# Tuning of InBSbN (Cm) toward a target lattice parameter c by means of the pressure

The question addressed here is which pressure yields a lattice parameter c of 5.931 Å for InBSbN (Cm), within 0.001 Å. It is answered by LDA calculations in SIESTA 5.4.2. The set of settings for which runs are possible is limited to 0, 0.5, 1 and 1.5 GPa.

Starting at 0 GPa, the calculation yields 5.956 Å. The last value was found to be too high. This points to the side of 0.5 GPa, because pressure usually shortens the lattice parameters, and a value of 5.948 Å was obtained with that setting.

A linear estimate from the last two runs places the target at about 1.56 GPa. The calculation is therefore performed at 1.5 GPa, the closest available setting, and yields 5.931 Å. The target value, 5.931 Å, is thus reached within the tolerance, and the search was stopped.